This section locates the biaxial strain in the (001) plane at which the calculated volume per atom of MgAg (CsCl type) equals 19.03 Å³, within 0.04 Å³. All runs use PBE in CP2K. No setting other than -1.5, 0, +1.5 and +3 % can be sampled.

At 0 %, the initial calculation yields 18.84 Å³.

The value obtained so far is too low. It is known that stretching a crystal usually gives it more volume, so the search moves to +1.5 % and obtains 19.06 Å³.

This value falls inside the tolerance, which concludes the search.